**Searching crystals of space group Fm-3m for a target electronic permittivity**

Which of 13 crystals of space group Fm-3m has an electronic permittivity of 3.97, within 0.10? The electronic permittivity is calculated for one candidate at a time. The calculations use PBE in the unnamed code. The minimum direct gap of every candidate is known from earlier calculations. Here they are.

```
candidate,minimum direct gap (eV)
LiInTl2F6,4.083
Ba2CaTeO6,3.092
K2SiF6,7.182
Ba2ZnMoO6,2.346
Cs2LiYCl6,4.944
Rb2SiF6,6.952
Tl2SnCl6,2.453
BaSrTi2O6,1.810
Cs2SiF6,6.860
Cs2SnCl6,2.654
Ba2YNbO6,3.031
Rb2ZrCl6,3.638
Cs2PtCl6,2.020
```

Earlier results cover crystals of space group Fm-3m. In them, the electronic permittivity is mostly lower where the minimum direct gap is larger. This helps decide which candidate to try. The first candidate is Rb2SiF6. Its electronic permittivity comes out at 1.88. The result is below the target. A crystal with a smaller minimum direct gap is needed. LiInTl2F6 has a minimum direct gap of 4.083 eV, and it gives 3.07. Draw a straight line through the last two results. It reaches the target near a minimum direct gap of 1.913 eV. The closest remaining candidate is BaSrTi2O6, with 1.810 eV. Its result is 6.50. The last two results define a straight line. That line meets the target at a minimum direct gap near 3.487 eV. So Rb2ZrCl6 is next, at 3.638 eV. It yields 2.78. A straight line through the last two results puts the target at a minimum direct gap of about 3.053 eV. Among the crystals left, Ba2YNbO6 comes nearest, at 3.031 eV. It gives 4.80. A linear estimate points to a minimum direct gap of roughly 3.280 eV. Of the remaining crystals, Ba2CaTeO6 is closest, with 3.092 eV. The calculation gives 3.97. That is close enough to 3.97. So this crystal is the answer. It took six runs.